Among 10 crystals that contain oxygen, one with a mean nearest-neighbour distance of 1.82 Å (tolerance 0.01 Å) is wanted. Candidates are calculated singly with PBEsol in Quantum ESPRESSO. The table below lists the known mean atomic mass for every candidate.

```
candidate	mean atomic mass (u)
TiIrO4 (Cmmm)	50.68
TiInO3 (cubic perovskite)	42.14
Mo2As2O (R-3m)	71.55
SbNO (Cc)	50.59
VO2 (Fd-3m)	27.65
K3NbO8 (I-42m)	28.18
Sc2ZrPbO6 (R32)	48.43
TiSiO4 (I-4)	23.32
Ba2LiBrO6 (Fm-3m)	45.75
BaSrW2O8 (I-4)	60.05
```

Earlier results for crystals that contain oxygen show that those with a higher mean atomic mass mostly have a larger mean nearest-neighbour distance. This guides the choice of the next candidate.

First, Mo2As2O is calculated, giving a mean nearest-neighbour distance of 2.11 Å.

That is too high, so a crystal with a lower mean atomic mass comes next: TiInO3, with a mean atomic mass of 42.14 u. It gives 2.10 Å.

The result is above the target. We move to a lower mean atomic mass and try TiSiO4 (23.32 u), which gives 1.65 Å.

A linear estimate from the last two results points to a mean atomic mass near 30.43 u. The closest remaining candidate is K3NbO8, at 28.18 u, with a result of 1.83 Å.

It is the crystal that was looked for, found after four runs.